**Finding the strain along [111] under uniaxial stress that gives AlN (rock salt) a target minimum direct gap**

At which strain along [111] under uniaxial stress does the minimum direct gap of AlN (rock salt) come to 7.2 eV, within 0.1 eV? Calculations with B3LYP in VASP answer the question. Before these calculations, we relax all crystal structures with PBEsol. The data set contains runs at -1, 0, +1 and +2 % only.

A first run at 0 % returns 7.6 eV. The value lies above the target. A single run cannot tell the direction, so we try +1 % next and obtain 7.5 eV. The direction is right but the step is too small. A run further on, at +2 %, gives 7.2 eV. That matches the target of 7.2 eV within the tolerance, and the search ends after three runs.